Out of 11 crystals of space group Cmm2, we want the one with a transverse speed of sound of 2.11 km/s, give or take 0.09 km/s. Each candidate gets its own PBEsol run in the unnamed plane-wave code. Earlier calculations gave the mean nearest-neighbour distance for every candidate. The table lists them.

| candidate | mean nearest-neighbour distance (Å) |
|---|---|
| SiGeSn2O8 | 1.873 |
| Nb2VWO8 | 1.965 |
| BeCd3Se2S2 | 2.317 |
| AlGa3Bi2As2 | 2.554 |
| Mg2BiSb3O12 | 2.006 |
| Zn2Cd3Hg3Se8 | 2.526 |
| MgCd3Se2S2 | 2.515 |
| Hf2SiGeO8 | 1.873 |
| FeCu3Se2S2 | 2.255 |
| Si5Sn2Pb | 2.481 |
| TaNbW2 | 2.728 |

Earlier results on crystals of space group Cmm2 tell us something. Mean nearest-neighbour distances and transverse speeds of sound mostly move in opposite directions there. A larger mean nearest-neighbour distance points to a lower transverse speed of sound. That guides the search.

Let's begin with Zn2Cd3Hg3Se8. We get 1.61 km/s.

The value is too low, so we move to a smaller mean nearest-neighbour distance. We take BeCd3Se2S2 (2.317 Å) and get 2.09 km/s.

This crystal fits. The search ends here.